Take GeSn3O8 (Pmmm). Which biaxial strain in the (010) plane gives it an effective hole mass of 1.531 mₑ, to within 0.005 mₑ? We'll find out by running r2SCAN in VASP. We can't pick any setting we like. We can run at -1, -0.5, 0, +0.5 and +1 %, and only there.

The first run is at 0 %, and it gives 1.574 mₑ. That's too high. One run doesn't tell us which way to go. So we try +0.5 % next. It gives 1.601 mₑ. The straight line through the last two results reaches the target near -0.80 %. So next is -1 %, the closest we have. That gives 1.529 mₑ. Close enough to 1.531 mₑ. We can stop.

To sum up, here are all the runs in the order we made them.

<table>
<tr><th>strain (%)</th><th>hole mass (mₑ)</th></tr>
<tr><td>0</td><td>1.574</td></tr>
<tr><td>0.5</td><td>1.601</td></tr>
<tr><td>-1</td><td>1.529</td></tr>
</table>